## Selecting one of the crystals that contain indium by its minimum direct gap

The search looks among 10 crystals that contain indium for one with a minimum direct gap of 1.607 eV, to within 0.060 eV. Candidates are calculated one after the other with LDA in GPAW. Earlier calculations give the formation energy of each candidate, as listed below.

| candidate | structure | formation energy (eV/atom) |
|---|---|---|
| InAgO2 | R-3m | −1.270 |
| Al2In2As3P | Pm | −0.353 |
| InAlN2 | P3m1 | −0.831 |
| AlGaIn2O6 | P-6m2 | −2.319 |
| NbInPb2O6 | P4/mmm | −2.024 |
| Sc2AlIn3N6 | C2/m | −0.952 |
| In2SeS | Pmn2_1 | −0.549 |
| GaInSe2 | P6_3mc | −0.496 |
| AlGa2InP4 | P3m1 | −0.374 |
| Y2AlInN4 | P3m1 | −1.226 |

In earlier results for crystals that contain indium, formation energy and minimum direct gap have mostly moved in opposite directions, a higher formation energy going with a smaller minimum direct gap. This helps decide which candidate to try. The first candidate is AlGa2InP4, with a minimum direct gap of 0.865 eV. The value falls short of the target. Next is Y2AlInN4, which has a lower formation energy (−1.226 eV/atom), and it gives 1.282 eV. A linear estimate places the target at a formation energy of about −1.890 eV/atom. The nearest candidate still available is NbInPb2O6, with −2.024 eV/atom, and its result is 1.605 eV. With this result the target is met, and the search among the crystals is complete.